Search for a target ionisation energy among films that contain antimony

Calculations with PBE in GPAW are used to find, among 13 films that contain antimony, one whose ionisation energy equals 5.24 eV within 0.05 eV. One candidate is calculated at a time.

Values of band gap from earlier calculations are available for all candidates and are shown here.

```
candidate	crystal structure	film	band gap (eV)
In2SbAs(110)	–	9 Å, Sb at the surface	0.57
Al2SbAs(11-20)	R3m	10.6 Å	0.56
Sb2As2Te3S3(010)	C2/m	8.0 Å	1.24
Sb2Te2Se(010)	Cm	4.2 Å	1.47
AlGa2Sb3(100)	I-4m2	4.4 Å	1.02
Na4VSbAs4(010)	I222	7.0 Å	0.29
Al2GaSbAs2(11-20)	P3m1	6.3 Å	0.24
Al3Ga2Sb2As3(010)	Cm	8.4 Å	0.99
AlSb(10-10)	wurtzite	3.8 Å	1.82
GaAlSb2(11-20)	R3m	8.8 Å	0.74
Li2AgSb(100)	Cmcm	12.1 Å	0.38
Lu2Sc2BiSb2P(11-20)	–	9 Å, P at the surface	0.17
BaMg2Sb2(10-11)	P-3m1	14.9 Å	0.80
```

Earlier results for films that contain antimony show that those with a larger band gap mostly have a higher ionisation energy. This guides the choice of the next candidate.

For Sb2As2Te3S3(010), the first crystal calculated, the ionisation energy is 5.08 eV.

This result is too low. A crystal with a larger band gap is therefore next. This is Sb2Te2Se(010), with a band gap of 1.47 eV. It gives 4.98 eV.

The result for Sb2Te2Se(010) does not follow the rule of thumb and lies further from the target. The band gap alone is thus an incomplete guide. Since the result is below target, AlSb(10-10) is chosen for its larger band gap of 1.82 eV. It gives 5.23 eV.

With this result the target of 5.24 eV is met within the tolerance, and this crystal is therefore the answer.